This section records a search for the uniaxial strain along z that brings the band gap of YN (rock salt) to 0.40 eV, with a tolerance of 0.01 eV. All runs use r2SCAN in the unnamed code. Calculations are available only at the following settings: -3, -2.5, -2, -1.5, -1, -0.5 and 0 %.

The search begins at 0 %, which gives 0.58 eV. With the first value too high at an end of the available range, all remaining settings lie on one side of it. Next comes −1 %, at which the result is 0.51 eV. A linear estimate from the last two runs puts the target at about −2.57 %. The closest setting available is −2.5 %, and it gives 0.40 eV. This is within the tolerance, and the search ends after three runs.